Using the unnamed code at the HSE06 level, I search 11 silicon-doped crystals that contain oxygen for a maximum gap near the Fermi level of 2.58 eV, with a tolerance of 0.20 eV, calculating one candidate at a time. For each candidate, earlier calculations provide the change in volume per atom, which I list below.

```json
[
  {"candidate": "ZrO2", "crystal structure": "P2_1/c", "defect": "Si-doped, cell of 24 atoms", "change in volume (%)": 2.89},
  {"candidate": "La2MgGeO6", "crystal structure": "R-3", "defect": "Si-doped, cell of 40 atoms", "change in volume (%)": -1.45},
  {"candidate": "CaGe2O5", "crystal structure": "Pbam", "defect": "Si-doped, cell of 32 atoms", "change in volume (%)": -1.51},
  {"candidate": "BaTiO3", "crystal structure": "R3m", "defect": "Si-doped, cell of 35 atoms", "change in volume (%)": 6.73},
  {"candidate": "Y2O3", "crystal structure": "Ia-3", "defect": "Si-doped, cell of 40 atoms", "change in volume (%)": 2.32},
  {"candidate": "Sc2Ge2O7", "crystal structure": "C2/m", "defect": "Si-doped, cell of 33 atoms", "change in volume (%)": -1.43},
  {"candidate": "Na3InP2O8", "crystal structure": "C2/m", "defect": "Si-doped, cell of 56 atoms", "change in volume (%)": 0.68},
  {"candidate": "SrTiO3", "crystal structure": "I4/mcm", "defect": "Si-doped, cell of 40 atoms", "change in volume (%)": 6.22},
  {"candidate": "Y2CN2O2", "crystal structure": "P6_3/mmc", "defect": "Si-doped, cell of 42 atoms", "change in volume (%)": 1.81},
  {"candidate": "Cu2GeO4", "crystal structure": "I4_1/amd", "defect": "Si-doped, cell of 28 atoms", "change in volume (%)": -0.83},
  {"candidate": "LiTaO3", "crystal structure": "R3c", "defect": "Si-doped, cell of 40 atoms", "change in volume (%)": 4.09}
]
```

Earlier results for silicon-doped crystals that contain oxygen show that those with a larger change in volume per atom mostly have a smaller maximum gap near the Fermi level. I use this trend to guide the choice of the next candidate. Si-doped CaGe2O5 is calculated first and gives 4.91 eV. With the result above the target, I move to Si-doped ZrO2, whose change in volume per atom of 2.89 % is larger. The calculation gives 2.40 eV. I therefore take this crystal as the one I was looking for, since its result meets the target within the tolerance. In total I made two runs.